Using DD-RSH-CAM in VASP, candidates among 9 crystals that contain tellurium are calculated one by one until one has a band gap within 0.070 eV of 0.603 eV. The crystal structures were relaxed beforehand with another method, r2SCAN+D3(BJ).

Already available for every candidate is its mean atomic mass:

```
candidate         mean atomic mass (u)
PTeH2C8F3 (P-1)                     21
Te2C (R-3c)                         89
BiTeI (P3m1)                       154
AsTeI (P3m1)                       110
BeTe (P-3m1)                        68
Bi2Te2S (R-3m)                     141
Te2C (Pbcn)                         89
Bi4Te4SeS (P2/m)                   146
SbTeI (P3m1)                       125
```

For crystals that contain tellurium, earlier results suggest that a higher mean atomic mass mostly comes with a smaller band gap. The candidates are picked with this in mind.

First comes PTeH2C8F3. Its band gap is 2.433 eV.

Above the target: a higher mean atomic mass is needed, and SbTeI, at 125 u, gives 1.226 eV.

Too high. Next is Bi4Te4SeS, chosen for its higher mean atomic mass of 146 u, and it gives 0.588 eV.

Here the crystal meets the target of 0.603 eV, and no further candidates need checking.